## Screening crystals of space group R3m that contain sulfur for a target mean nearest-neighbour distance

This search looked for a crystal among 9 crystals of space group R3m that contain sulfur whose mean nearest-neighbour distance was 2.419 Å to within 0.010 Å. Each candidate was calculated separately with PET-OMat-S in UPET 0.3.1. Each candidate is listed below with its mean atomic mass, which was known before the search.

\begin{tabular}{lr}
\hline
candidate & mean atomic mass (u) \\
\hline
Zn2Cd3S5 & 62.8 \\
MgCdTeS & 74.1 \\
Zn5Se4S & 67.5 \\
Cd5Hg3SeS7 & 91.7 \\
Zn5Te4S & 86.9 \\
MgZn3HgS5 & 58.1 \\
Cd5Se4S & 91.0 \\
Hg5Se4S & 135.1 \\
NbGaCS & 51.7 \\
\hline
\end{tabular}

The choice was guided by earlier results for crystals of space group R3m that contain sulfur: in most of them, a higher mean atomic mass came with a larger mean nearest-neighbour distance.

1. The search began with Cd5Hg3SeS7, whose mean nearest-neighbour distance came out as 2.585 Å.
2. The result was above the target, so the next candidate had a lower mean atomic mass. This was Zn2Cd3S5 (62.8 u), which gave 2.453 Å.
3. A straight line through the last two results put the target at a mean atomic mass of about 55.4 u. Of the remaining candidates, MgZn3HgS5 came nearest, with 58.1 u, and it gave 2.388 Å.

The search ended without a match. Based on the results so far and the rule that guided the search, the wanted crystal was expected to have a mean atomic mass between 58.1 u and 62.8 u, but none of the untried candidates fell in that range. The closest result was that of MgZn3HgS5, at 2.388 Å.